# A wanted band gap among crystals that contain hafnium: search notes

Target: a band gap of 0.824 eV (tolerance 0.100 eV) among 10 crystals that contain hafnium. I run r2SCAN+rVV10 in VASP on one candidate after another. Structure relaxation was done earlier, with PBE. The mean atomic mass of each candidate, known before the search:

```
candidate             mean atomic mass (u)
HfSn3O8 (C2)                            55
ZrHfTi2O8 (P-1)                         41
ZrHfH4 (C2/m)                           46
Hf2GeN4 (I-42d)                         69
HfWO2 (P-6)                             99
Ba3Mg2Hf3Sb10 (Amm2)                   123
Zr3HfS8 (P-43m)                         59
Zr3HfSe8 (P-42m)                        90
Hf2GeO6 (C222)                          58
HfPtGe2 (Pmn2_1)                       130
```

Among crystals that contain hafnium, a higher mean atomic mass has mostly gone with a smaller band gap in earlier results, so I let the mean atomic mass guide my choice. For Zr3HfS8, the first candidate, the band gap is 1.268 eV. Above target, so I go to Hf2GeN4, with a higher mean atomic mass of 69 u, and get 2.124 eV. Hf2GeN4 does not follow the guide: its result is further off. So mean atomic mass is not the only thing that matters, and I continue. Since the value is too high, I pick HfWO2, whose mean atomic mass is higher at 99 u. Result: 0.000 eV. Linear estimate: a mean atomic mass of about 87 u. Among the remaining crystals Zr3HfSe8 comes closest at 90 u. It gives 0.807 eV. This is the crystal sought. Search finished after four runs.